Calculations with PBEsol+D3(BJ) in PySCF serve to find the pressure at which the minimum direct gap of KBr (rock salt) equals 4.61 eV within 0.02 eV. Before these calculations, the structures were relaxed with r2SCAN. Calculations are available only at 0, 1, 2 and 4 GPa.

Starting at 0 GPa, the result is 4.17 eV. The first run, at the extreme end of the available settings, gives a value below the target, so only the settings on one side remain. The next is 2 GPa, which gives 4.42 eV.

Drawn through the last two runs, a straight line meets the target at about 3.5 GPa. The next run is at 4 GPa, the nearest setting, and gives 4.61 eV. The search thus ends after three runs, the target of 4.61 eV being met within the tolerance.